### Density of Te (P3_121) as a function of pressure

Target: a density of 7.0 g/cm³ ± 0.1 g/cm³ for Te (P3_121), by adjusting the pressure. Calculations: PBE+D3(BJ), CP2K. Runs are restricted to 0, 1.5, 3 and 4.5 GPa, and no other settings can be requested.

We start at 4.5 GPa and obtain 7.2 g/cm³.

So far the result is too high. It is known that pressure raises the density, so 3 GPa is the next setting to try. It gives 7.0 g/cm³. With this result inside the tolerance, the search is complete.